Finding the share of S replaced by O for a target bulk modulus in ZnS (zinc blende)

At which share of S replaced by O does the bulk modulus of ZnS (zinc blende) come to 118.7 GPa, within 3.0 GPa? This is answered with calculations in UPET, using PET-OMAD-S. Calculations are available only at 0, 25, 50, 75 and 100 %.

The first run is at 50 %. It gives 101.4 GPa. This value is too low. One run does not show which way to go. A second run is therefore made at 25 %. It gives 88.4 GPa. By a linear estimate, the target lies at about 83 %. We take the nearest available setting, 75 %. The result is 119.7 GPa. That meets the target of 118.7 GPa. No further runs are needed.